In this exercise we search among 10 crystals that contain barium for one whose transverse speed of sound is 2.2 km/s within 0.1 km/s. Each candidate is calculated in turn with PET-OMAD-S in UPET. From earlier calculations we have the volume per atom for each candidate. These values are shown below.

| candidate | structure | volume per atom (Å³) |
|---|---|---|
| BaSrO2 | P-3m1 | 18.3 |
| Ba2PCl | R-3m | 34.2 |
| BaSrF4 | P4/mmm | 17.6 |
| BaAgSb | P6_3/mmc | 30.5 |
| Ba2SeS | P4/mmm | 33.6 |
| BaSrBi6 | P4/mmm | 31.7 |
| Ba2AsCl | R-3m | 35.4 |
| BaSr3F8 | Pm-3m | 16.8 |
| BaCaS2 | P4/mmm | 27.8 |
| BaGeF6 | R-3m | 13.8 |

For crystals that contain barium, earlier results indicate that volume per atom and transverse speed of sound mostly run against each other. A larger volume per atom tends to mean a smaller value of transverse speed of sound, and we let this steer the search. First we calculate BaSrF4 and obtain a transverse speed of sound of 2.4 km/s. We are above the target and therefore move to a larger volume per atom. For BaSrO2, at 18.3 Å³, we find 2.4 km/s. The value lies above the target, so the next candidate should have a larger volume per atom. We take BaCaS2, with 27.8 Å³, and obtain 2.9 km/s. The step to BaCaS2 went against the rule of thumb and away from the target. The volume per atom alone does not settle the matter, so we go on. Since the result is too high, we choose Ba2AsCl, whose volume per atom of 35.4 Å³ is larger. The calculation gives 1.9 km/s. From a linear estimate through the last two results, the target should lie at a volume per atom near 33.1 Å³. Of the candidates still open, Ba2SeS at 33.6 Å³ is nearest. It gives 2.2 km/s. We have therefore found the crystal we were looking for, after five runs in total.